Using UPET with PET-OMAD-S, candidates among 14 crystals that contain aluminium are calculated one by one until one has a bulk modulus of 208.86 GPa, within 4.00 GPa. Each candidate already has a calculated formation energy. These are:

```
candidate     structure  formation energy (eV/atom)
BaLaAl4          P6/mmm                      −0.268
TiTaAl2            Pmmm                      −0.329
Al3InP4           P-43m                      −0.468
Hf4AlC3        P6_3/mmc                      −0.882
Sc4AlN5            Immm                      −1.892
AlIn6As2P5         I4mm                      −0.056
Al4Cu            I4/mmm                      −0.067
TiTaAl6            C2/m                      −0.365
Al8Cu4AgIr3          Cm                      −0.346
Al2GaInSb4           Pm                      −0.098
AlGa2In3P6           Cm                      −0.303
AlGaIn2Sb3As         Pm                      −0.113
ScAl2B5As8           Cm                       0.049
Zr2Al3Ga3         I-4m2                      −0.526
```

Among crystals that contain aluminium, a higher formation energy mostly goes with a lower bulk modulus, according to earlier results. The choice follows this.

Beginning with TiTaAl2 gives 128.08 GPa. The result is below target. Next comes Hf4AlC3, whose formation energy is lower at −0.882 eV/atom, and it gives 159.69 GPa. A straight line through the last two results puts the target at a formation energy of about −1.742 eV/atom. Nearest among those left is Sc4AlN5 (−1.892 eV/atom), which gives 209.81 GPa. Done after three runs. Sc4AlN5 gives 209.81 GPa, close enough to 208.86 GPa.